Calculations with SevenNet-l3i5 in SevenNet serve to determine the biaxial strain in the (0001) plane at which RbNiCl3 (P6_3/mmc) reaches a mean nearest-neighbour distance of 2.635 Å, within 0.001 Å. The accessible settings are limited to -2.25, -1.5, -0.75 and 0 %, and no intermediate values can be run.

The first run, at -0.75 %, gives 2.629 Å. Because stretching a crystal usually moves its atoms apart, a value that is too low indicates which side to search next. The choice is 0 %, giving 2.636 Å. This meets the target of 2.635 Å within the tolerance, and no further runs are needed after two runs.